For GaTlSeS (P3m1), the volume per atom depends on the biaxial strain in the (0001) plane. Runs with PBE+D3(BJ) in GPAW are used to find where it equals 26.53 Å³, within 0.04 Å³. Only the settings 0, +0.75, +1.5 and +2.25 % can be computed.

We begin at 0 %. The result is 26.03 Å³. At this stage the value is too low. Because stretching a crystal usually gives it more volume, the search moves to +0.75 %. The result is 26.29 Å³. A linear estimate from the last two runs puts the target near +1.44 %. We run at +1.5 %, the closest available setting, and obtain 26.54 Å³. This value is close enough to the target of 26.53 Å³. No further run is needed.